**AsP (single layer): dependence of the band gap on biaxial strain in its plane**

Calculations with rSCAN in GPAW 26.7.0 were used to find the biaxial strain in its plane that brings the band gap of AsP (single layer) to 0.62 eV within 0.03 eV. All crystal structures were relaxed beforehand with PBEsol. The computed settings are restricted to -1.5, -0.75, 0, +0.75 and +1.5 %.

The first run, at 0 %, gives 0.76 eV. The value is too high. To determine the direction of change, a second run at +0.75 % was made, which gives 0.90 eV.

The last two results, connected by a straight line, meet the target at about -0.75 %. At -0.75 %, the closest available setting, the result is 0.62 eV. This meets the target within the tolerance, so the search terminates.